This search concerns 11 antimony-doped crystals, of which one with a change in volume per atom within 0.20 % of 4.34 % is to be found. Each candidate is evaluated separately in the unnamed code with PBE+D3(BJ). Values of distance to the site's neighbours from earlier calculations are given for all candidates in the following table.

| candidate | crystal structure | defect | mean distance to neighbours (Å) |
|---|---|---|---|
| Hf2TeSe2S | P3m1 | Sb-doped, cell of 24 atoms | 2.957 |
| Pt3SnSe6S2 | P3m1 | Sb-doped, cell of 48 atoms | 2.652 |
| Ti4Te3Se3S2 | P3m1 | Sb-doped, cell of 36 atoms | 2.979 |
| Pt2Se3S | P3m1 | Sb-doped, cell of 36 atoms | 2.630 |
| Zr2TeS3 | P3m1 | Sb-doped, +3% biaxial strain in the (0001) plane, cell of 24 atoms | 2.868 |
| WMo3S8 | Pmm2 | Sb-doped, cell of 24 atoms | 2.770 |
| VWS4 | P-6m2 | Sb-doped, cell of 24 atoms | 2.544 |
| InSe | P6_3/mmc | Sb-doped, cell of 32 atoms | 2.766 |
| WMo2SnTe8 | Pm | Sb-doped, cell of 24 atoms | 2.802 |
| In4Te2SeS | P3m1 | Sb-doped, cell of 32 atoms | 2.790 |
| HfNbS4 | P-3m1 | Sb-doped, cell of 24 atoms | 2.609 |

Among antimony-doped crystals, a larger distance to the site's neighbours has mostly been found together with a smaller change in volume per atom in earlier results, and the search is guided accordingly. The search begins with Sb-doped Ti4Te3Se3S2, giving -1.04 %. To bring the value up, the next pick had a smaller distance to the site's neighbours. It was Sb-doped HfNbS4, whose distance to the site's neighbours was 2.609 Å, and the result was 4.41 %. The result lies within the tolerance, and the crystal is taken as the one that was looked for.